### Matching a target elastic constant C13 within crystals of space group I-42d

Looking among 9 crystals of space group I-42d for an elastic constant C13 of 45.96 GPa within 1.00 GPa. Elastic constant C13 is calculated for one candidate at a time, with PET-OMat-S in UPET 0.3.1. From earlier calculations, the candidates have the following volumes per atom.

\begin{tabular}{lr}
\hline
candidate & volume per atom (Å³) \\
\hline
CuInS2 & 21.727 \\
AlAgTe2 & 31.466 \\
ZnGeN2 & 11.721 \\
ZnSiSb2 & 28.350 \\
SiSe2 & 27.818 \\
MgHgS2 & 24.903 \\
InCuSe2 & 25.361 \\
Tl2GeTe & 36.932 \\
LiAlS2 & 20.100 \\
\hline
\end{tabular}

The choice is guided by earlier results for crystals of space group I-42d: where the volume per atom is larger, the elastic constant C13 is mostly lower.

CuInS2 first: 55.45 GPa.

The result is too high, so InCuSe2 follows, its volume per atom larger at 25.361 Å³. Result 46.18 GPa.

It is within tolerance, so this is the crystal sought.